**Locating a specified shear modulus among crystals that contain arsenic**

For 8 crystals that contain arsenic, the shear modulus is calculated with PBEsol+D3(BJ) in GPAW 26.7.0, candidate by candidate, until one reaches 37 GPa within 4 GPa.

The following table lists the volume per atom for each candidate, taken from earlier calculations.

\begin{tabular}{lrr}
\hline
candidate & structure & volume per atom (Å³) \\
\hline
B2AsP & P-4m2 & 12.3 \\
CsSnAs & P6\_3mc & 33.1 \\
Al3AsP2 & P3m1 & 20.8 \\
Al2AsP & Pmn2\_1 & 21.2 \\
B2SbAs & P-4m2 & 15.2 \\
AlAs & wurtzite & 22.3 \\
GaAs & wurtzite & 22.4 \\
B12AsP & R3m & 8.8 \\
\hline
\end{tabular}

Among crystals that contain arsenic, a larger volume per atom mostly goes with a lower shear modulus, according to earlier results. This guides the choice of candidates.

The first candidate is Al2AsP, with a shear modulus of 42 GPa.

With the value too high, AlAs follows, with a larger volume per atom of 22.3 Å³. It yields 38 GPa.

The result is close enough to the target, and the search stops at this crystal.